Finding the share of Ti replaced by Nb that gives Ti3TaAl8 (Cm) a chosen formation energy

The goal here is to find the share of Ti replaced by Nb at which Ti3TaAl8 (Cm) has a formation energy of -0.364 eV/atom, within 0.004 eV/atom. We answer this with PBEsol, using GPAW. Calculations are available at 0, 33.3, 66.7 and 100 % and at no other settings.

The first run, at 0 %, gives -0.392 eV/atom.

The first run was made at an extreme setting, and the result was below the target. This leaves settings on one side only. We therefore try 33.3 % next and obtain -0.367 eV/atom. Since this is close enough to -0.364 eV/atom, the search is complete.